**Finding the pressure that gives Pd (fcc) a chosen volume per atom**

Using Quantum ESPRESSO 7.5 with AM05, we search for the pressure at which Pd (fcc) reaches a volume per atom of 14.42 Å³, within 0.03 Å³. Calculations are available only at the following settings: 0, 2, 4, 6 and 8 GPa.

The first run, at 8 GPa, gives 14.06 Å³. The value so far is too low. Since pressure lowers the volume per atom, the next setting should lie on the side this indicates, so we try 6 GPa. It gives 14.18 Å³. From a straight line through the two most recent results, the target lies at about 2.0 GPa. So the next run is at 2 GPa, the nearest available setting. It gives 14.43 Å³. With 14.43 Å³ at 2 GPa, the target of 14.42 Å³ is reached, after three runs in all.